Candidates: 11 films with (10-10) faces that contain carbon. Target density of states near the Fermi level: 0.46 states/eV per atom, within 0.02 states/eV per atom. Method: PBE in the unnamed code, one candidate at a time.

Earlier calculations give the mean nearest-neighbour distance of each candidate:

```
candidate            crystal structure                    film  mean nearest-neighbour distance (Å)
NbC(10-10)                   NiAs type                   5.4 Å                                 2.15
HfNbAlC(10-10)                   P-3m1                  11.1 Å                                 2.35
Ti3CN2(10-10)                    P-3m1                  10.5 Å                                 2.02
ScNbInC(10-10)                  P6_3mc                   5.6 Å                                 2.40
Nb2AlC(10-10)                 P6_3/mmc                  10.8 Å                                 2.32
Ta3Nb3P2C4(10-10)                    –   8 Å, P at the surface                                 2.26
TaNbC2(10-10)                        –   8 Å, C at the surface                                 2.19
Ta3Nb3Ge2C4(10-10)                   –  8 Å, Ge at the surface                                 2.29
Hf2InC(10-10)                 P6_3/mmc                  11.5 Å                                 2.45
WC(10-10)                     wurtzite                  10.8 Å                                 2.00
Zr3HfNb2C3N3(10-10)               P31m                  14.3 Å                                 2.19
```

Earlier results cover films with (10-10) faces that contain carbon. In these, the density of states near the Fermi level is mostly higher where the mean nearest-neighbour distance is larger. The search uses this as a guide.

The opening candidate, Ta3Nb3Ge2C4(10-10), yields 0.80 states/eV per atom.

That is too high. The next candidate has a smaller mean nearest-neighbour distance: WC(10-10), at 2.00 Å. It gives 0.36 states/eV per atom.

By a linear estimate, the target lies near a mean nearest-neighbour distance of 2.07 Å. The next candidate is Ti3CN2(10-10) (2.02 Å), the closest left. It gives 0.40 states/eV per atom.

The value lies below the target. A candidate with a larger mean nearest-neighbour distance is needed. NbC(10-10), at 2.15 Å, gives 0.46 states/eV per atom.

The result matches 0.46 states/eV per atom. This crystal is the answer.